Using PBEsol in GPAW, I searched for the biaxial strain in the (11-20) plane that gives ZrRuSi (P-62m) a density of 7.734 g/cm³, within 0.010 g/cm³. Runs were possible only at 0, +1, +2 and +3 %, so the answer is limited to these settings.

My first run is at 0 % and yields 7.828 g/cm³. The last result was too high. Since stretching a crystal usually lowers its density, the target lies toward +1 %, and that run gave 7.733 g/cm³. This result is within the tolerance, which ends the search after two runs.